### The density of Hg4SiPbP4 (Amm2) as a function of pressure

For Hg4SiPbP4 (Amm2), we seek the pressure that brings the density to 9.943 g/cm³, allowing a deviation of 0.050 g/cm³. The values come from Quantum ESPRESSO 7.5 calculations with PBEsol. Calculations are available at 0, 1, 2, 3 and 4 GPa and at no other settings.

At 0 GPa, the starting point, the result is 8.320 g/cm³. So far the result is too low. It is known that pressure raises the density, and this points the search toward 1 GPa. The value there is 8.555 g/cm³. That step was in the right direction, though too short. Going on to 3 GPa gives 9.836 g/cm³. Still short of the target after a step in the correct direction, the search continues at 4 GPa, which gives 9.971 g/cm³. Here the result agrees with the target of 9.943 g/cm³ to within the tolerance, and the search closes after four runs.